The goal is a strain normal to the plane of 1.53 % for ZrSnSe3S (P3m1), give or take 0.20 %. The question is what biaxial strain in the (0001) plane gets there. We use rev-vdW-DF2 calculations in VASP to find out. Runs were possible at a fixed set of settings only. These were -2.4, -1.2, +1.2 and +2.4 %.

The first run is at -1.2 %. It gives 0.72 %. It is known that a crystal that is stretched in a plane usually gets thinner across it. With the value too low, the search turns to -2.4 %. The result there is 1.42 %. That is within the tolerance, and the search ends.